The question here is which of 13 crystals of space group I-42m has a volume per atom of 20.34 Å³, within 1.00 Å³. We calculate the volume per atom for one candidate at a time with PET-OMat-S in UPET.

Known mean atomic mass of the candidates:

```
candidate     mean atomic mass (u)
BaSn2PbO6                    67.79
Rb3TaSe4                     94.15
Rb3SbSe4                     86.76
Li2Cu2WS4                    50.34
Mn2Fe2Ni7Pt5                100.49
Ga2TlCuTe4                  114.72
Cs3TaO8                      58.97
ZnIn2SnP4                    67.20
CoCu2GeTe4                   96.13
SrEuTi2O6                    43.13
CdAg2I4                     119.39
ZnCdHg2Te4                  136.17
Li2CdSnSe4                   70.11
```

Among crystals of space group I-42m, a higher mean atomic mass has mostly gone together with a larger volume per atom in earlier results, which helps guide the choice here.

First up is SrEuTi2O6, with a volume per atom of 12.17 Å³. That is too low, so we pick a crystal with a higher mean atomic mass next: Cs3TaO8, whose mean atomic mass is 58.97 u. It gives 20.02 Å³. This crystal meets the target of 20.34 Å³ within the tolerance, and the search ends.